# Adjusting the pressure to set the lattice thermal conductivity at 300 K of GaAl3N4 (P-43m)

The question was at which pressure the lattice thermal conductivity at 300 K of GaAl3N4 (P-43m) would reach 161.2 W/(m K), within 3.0 W/(m K). Calculations with PET-OMat-S in UPET were used to answer it. Calculations could be performed at 0, 5, 10 and 20 GPa, and at these settings alone.

The first run, at 0 GPa, gave 103.7 W/(m K). A value that was too low came from the first run, which had used the outermost setting. This left settings on a single side, and the run with 5 GPa that came next gave 122.7 W/(m K). The last step had gone the right way but not far enough, so the next run went further, to 20 GPa, and gave 161.3 W/(m K). It fell within the tolerance, so the search stopped at this point. By interpolation between the runs, exactly 161.2 W/(m K) corresponded to about 19.96 GPa.

The following table gathers all the runs in the order in which they were made.

```
pressure (GPa)  lattice thermal conductivity at 300 K (W/(m K))
0                                                         103.7
5                                                         122.7
20                                                        161.3
```